For Ga (I-43d), which strain along [110] under uniaxial stress gives a transverse strain of 0.803 %, to within 0.100 %? Calculations with PBE, run in GPAW 26.7.0, will tell us. The set of available settings is limited to -3, -1.5, +1.5 and +3 %.

At +1.5 %, the first calculation gives -0.491 %. The value so far is too low. Since a crystal that is stretched in one direction usually shrinks across it, the next setting should be -1.5 %, which gives 0.753 %. This is within the tolerance, so the search stops here.